For Cu3AsSe4 (I-42m) we search for the biaxial strain in the (110) plane that gives a density of 5.67 g/cm³ within 0.01 g/cm³. Each run is a PBEsol calculation in Quantum ESPRESSO. The setup allows runs at 0, +0.5, +1 and +1.5 % and at nothing in between.

A first calculation at 0 % yields 5.76 g/cm³. The value so far is too high. Since stretching a crystal usually lowers its density, the next setting to try is +0.5 %, which gives 5.73 g/cm³. From the last two runs, a straight line predicts the target at roughly +1.50 %. The nearest setting on offer is +1.5 %. It yields 5.67 g/cm³. The result lies within the tolerance, and we stop the search at this point.